Setting the lattice parameter a of Cu3AuSn4 (P2/m) by pressure

Target: a lattice parameter a of 5.1903 Å, within 0.0040 Å, for Cu3AuSn4 (P2/m). Setting varied: pressure. Method: PBE in VASP 6.6.1. Calculations are available only at 0, 1.5, 3 and 4.5 GPa.

The first run, at 0 GPa, gives 5.2224 Å.

The value so far is too high. Since pressure usually shortens the lattice parameters, the next run uses 3 GPa, which gives 5.1620 Å.

Drawing a straight line through the last two points puts the target near 1.6 GPa. At 1.5 GPa, the nearest available setting, the value is 5.1900 Å.

The value falls within the tolerance, and no further runs are needed.